Runs with PET-MAD-S 1.6 in UPET 0.3.1 are used to pin down the biaxial strain in the (100) plane at which the in-plane stress of ZrTi3Si4 (Pm) equals -3.94 GPa, to within 0.70 GPa. Worth bearing in mind that runs are limited to -2.4, -1.2, +1.2 and +2.4 %.

Starting at +2.4 %, the result is 6.47 GPa.

Because more stretching needs more tensile stress, and the current value is too high, -1.2 % is the setting to try next. It gives -3.69 GPa.

This is within tolerance, so the answer is -1.2 %, giving -3.69 GPa against a target of -3.94 GPa. In all, two runs were needed.